# Search for the biaxial strain in the (0001) plane that gives Al2CS (R3m) a target minimum direct gap

Sought: the biaxial strain in the (0001) plane at which the minimum direct gap of Al2CS (R3m) reaches 1.672 eV, within 0.007 eV. This is answered by calculations with LDA in FLEUR. The crystal structures had been relaxed with a different method, PBE, before these calculations. Only the settings -3, -2, -1 and 0 % can be used for runs.

First, −1 % is tried, giving 1.722 eV.
Too high. Since one run does not show which way to go, −3 % is tried next and gives 1.621 eV.
A straight line through the last two runs reaches the target at about −2.0 %. The nearest available setting, −2 %, gives 1.676 eV.
The target of 1.672 eV is met within the tolerance. The search is complete after three runs.